## Tuning the electron affinity of MoO3 (single layer) by biaxial strain in its plane

The question is at which biaxial strain in its plane the electron affinity of MoO3 (single layer) reaches 6.67 eV, to within 0.02 eV. We answer it by calculation with HSE06 in VASP 6.6.1. The structures used here were not relaxed with the same method. They had been relaxed earlier with PBEsol. We should keep in mind that runs can only be made at the following settings: -1.5, -0.75, 0, +0.75 and +1.5 %.

At -1.5 %, the starting point, the result is 6.87 eV. With the first run at one end of the range and its value too high, there is only one direction left to search. 0 % comes next and yields 6.67 eV. With this the target of 6.67 eV is reached within the tolerance, and the search ends after two runs.